Screening crystals of space group R3m for a given minimum direct gap

The aim is to find, among 11 crystals of space group R3m, a crystal whose minimum direct gap is 1.809 eV to within 0.060 eV. The minimum direct gap was computed with r2SCAN+D3(BJ) in VASP 6.6.1, one candidate at a time. The crystal structures used here had been relaxed beforehand with PBE+D3(BJ). For all candidates, the mean atomic mass is already known. The values are given in the following table.

| candidate | mean atomic mass (u) |
|---|---|
| AgBiAsCl | 106.8 |
| GaInTe2 | 109.9 |
| AlInCdS4 | 54.6 |
| AlGaO3 | 28.9 |
| In2PBr | 85.1 |
| In2PCl | 74.0 |
| In2PI | 96.9 |
| Ga3P3H2 | 38.0 |
| Zn2AsI | 83.1 |
| Al2TeSe | 65.1 |
| BiSbSe3 | 113.5 |

Among crystals of space group R3m, a higher mean atomic mass mostly goes with a smaller minimum direct gap, according to earlier results. This guides which candidate to try next.

A first calculation for In2PCl gives 1.445 eV. The value lies below the target. A crystal with a lower mean atomic mass is therefore next: Al2TeSe, whose mean atomic mass is 65.1 u. It gives 1.815 eV. With this result, the crystal is identified after two runs.